The question taken up next concerns InCuSnO4 (Pmc2_1): which pressure gives it a lattice parameter b of 9.3573 Å, to within 0.0200 Å? It is settled by calculations with PBEsol in VASP. Calculations are available at 0, 2.5, 5, 7.5 and 10 GPa and at no other settings.

We begin at 0 GPa, where the calculation yields 9.7026 Å. It is known that pressure usually shortens the lattice parameters. Given a value that is too high, the search turns to 5 GPa, where the result is 9.4748 Å. A linear estimate from the last two results puts the target near 7.6 GPa. The closest setting that can be used is 7.5 GPa, where the result is 9.3708 Å. With this result inside the tolerance, the search stops here, having taken three runs.